For MnBr2 (C2/m) we ask which pressure gives a density of 4.84 g/cm³ within 0.02 g/cm³. The answer comes from a series of vdW-DF-C09 calculations carried out in SIESTA. Only 0, 0.5, 1 and 1.5 GPa can be chosen as settings for a run.

The starting run at 0 GPa comes out at 4.73 g/cm³.

At this point the value is too low. Recall that pressure raises the density. Following this, we move to 0.5 GPa, which gives 4.81 g/cm³.

That step helped but did not reach the target, so we continue to 1.5 GPa and get 4.96 g/cm³.

The target lies between the results at 0.5 GPa and 1.5 GPa, so we try 1 GPa, which lies between them. It gives 4.89 g/cm³.

The target of 4.84 g/cm³ falls between the results for 0.5 GPa and 1 GPa, but both miss it by more than the tolerance. Of the two, 0.5 GPa is closer, giving 4.81 g/cm³. Interpolating linearly between them, we would reach 4.84 g/cm³ at about 0.69 GPa.